To determine at which biaxial strain in the (100) plane the strain normal to the plane of ZrTi3O8 (P2/m) comes to 3.3 % (within 0.3 %), we performed a series of rigid-ion Morse calculations with LAMMPS. Runs can be carried out only at -3, -1.5, +1.5 and +3 %, with no intermediate settings.

At -1.5 %, the initial run returns 1.5 %.

With the current value too low, the choice of the next setting follows from the fact that a crystal that is stretched in a plane usually gets thinner across it. Accordingly, -3 % is calculated next and yields 3.1 %.

Since this is within the tolerance, the search is complete after two runs.